The question in this section is which of 9 crystals of three elements has a minimum direct gap of 0.545 eV, to within 0.060 eV. The minimum direct gap was calculated one candidate at a time with revTPSS in VASP. The table below lists the formation energy of each candidate, taken from earlier calculations.

\begin{tabular}{lrr}
\hline
candidate & structure & formation energy (eV/atom) \\
\hline
Si3Ge4Sn & P-43m & 0.0668 \\
ScInN2 & P3m1 & -0.7617 \\
Y2CdS4 & spinel & -1.7322 \\
Na3SbS4 & I-43m & -0.8417 \\
LiBiO3 & R-3 & -1.2384 \\
HgAs2O6 & P-31m & -1.0312 \\
K3NbO8 & I-42m & -1.3556 \\
RbMgBi & P4/nmm & -0.4847 \\
NaLiS2 & P6\_3/mmc & -0.9503 \\
\hline
\end{tabular}

Among crystals of three elements, previous results show that the minimum direct gap is mostly smaller where the formation energy is higher, so the choice was guided by the formation energy. First, LiBiO3 was calculated, and the result is 1.490 eV. The value is above the target, so the next candidate has a higher formation energy. This is RbMgBi (−0.4847 eV/atom), which gives 0.526 eV. This is close enough to 0.545 eV to meet the tolerance, so this crystal is the one that was wanted.